The aim is to find the biaxial strain in the (100) plane at which the mean nearest-neighbour distance of Ba2LaRuO6 (P-1) reaches 2.154 Å, to within 0.001 Å. This is answered with HSE06 calculations in the unnamed code. The set of permitted settings is limited to -0.5, 0, +0.5 and +1 %, and any run must use one of these.

Run one is made at 0 % and gives 2.148 Å. It is known that stretching a crystal usually moves its atoms apart. With the present value too low, the search therefore moves to +1 %, which returns 2.160 Å. The last two points, joined by a straight line, meet the target at around +0.50 %. Taking the nearest available setting, +0.5 %, the result is 2.154 Å. That lies within tolerance of the target of 2.154 Å, and the search stops after three runs.